The question is which of 10 crystals that contain carbon has a mean nearest-neighbour distance of 2.366 Å, within 0.010 Å. The mean nearest-neighbour distance is calculated with revPBE in VASP, one candidate at a time. Already known for all of them, the mean atomic mass is shown in the following table.

| candidate | structure | mean atomic mass (u) |
|---|---|---|
| TiC | rock salt | 29.94 |
| HfAlWC | P-6m2 | 100.33 |
| WMoC | P3m1 | 97.27 |
| V2SiC | R-3m | 35.49 |
| VC | rock salt | 31.48 |
| Zr2AlC | P6_3/mmc | 55.36 |
| Ti3InC | Pm-3m | 54.09 |
| TiAlWC | P-6m2 | 67.67 |
| SiC | P6_3mc | 20.05 |
| Ta2Nb2TeC2S | Pmm2 | 91.42 |

Earlier results for crystals that contain carbon point to a tendency for the mean nearest-neighbour distance to be larger when the mean atomic mass is higher, and the search makes use of this.

The calculation for WMoC, the first candidate, yields a mean nearest-neighbour distance of 2.130 Å. That is too low, so a crystal with a higher mean atomic mass is chosen next: HfAlWC, whose mean atomic mass is 100.33 u. It gives 2.360 Å. The result lies within the allowed deviation from the target, and this crystal ends the search.